Question: at which pressure does the density of Si2GeN4 (P2_1/m) reach 4.05 g/cm³, within 0.01 g/cm³? Answered with PBEsol calculations in VASP. Runs are limited to 0, 5, 10 and 15 GPa.

Starting at 0 GPa, the result is 3.96 g/cm³.

Current value: too low. It is known that pressure raises the density. This points to 10 GPa as the next setting, and it gives 4.13 g/cm³.

From a linear estimate, the target lies at about 5.3 GPa. Running the nearest setting, 5 GPa: 4.04 g/cm³.

That is near enough to 4.05 g/cm³, so the search ends after three runs.

The table gives every run in the order it was carried out.

| pressure (GPa) | density (g/cm³) |
|---|---|
| 0 | 3.96 |
| 10 | 4.13 |
| 5 | 4.04 |